## Finding a target minimum direct gap among crystals of space group P4/mmm that contain fluorine

We now ask which of 10 crystals of space group P4/mmm that contain fluorine has a minimum direct gap of 3.263 eV, within 0.100 eV. The minimum direct gap is calculated with r2SCAN+D3(BJ) in VASP, one candidate at a time.

For reference, we list the volume per atom of each candidate. These values come from earlier calculations.

```
candidate   volume per atom (Å³)
Li2MgHgF6                 15.255
K2CdCl2F2                 25.094
Na2CdCl2F2                23.448
Li2MgCdF6                 14.184
Cs2CdCl2F2                28.244
Li2MgZnF6                 11.845
Na4SrTe2F2                30.469
Rb2CdCl2F2                26.357
K2CdI2F2                  30.043
K2CdBr2F2                 26.840
```

In earlier results for crystals of space group P4/mmm that contain fluorine, crystals whose volume per atom is larger mostly have a minimum direct gap that is smaller. This gives us a reasonable order in which to try the candidates.

Our starting candidate is Cs2CdCl2F2. Its minimum direct gap turns out to be 4.502 eV. We are above the target, and a crystal with a larger volume per atom comes next: Na4SrTe2F2, at 30.469 Å³. Its result is 1.071 eV. A linear estimate gives a volume per atom of about 29.047 Å³. Among the remaining candidates, K2CdI2F2 comes closest at 30.043 Å³. It gives 3.255 eV. The result lies within the tolerance, which makes this the crystal sought. No further candidates need to be checked.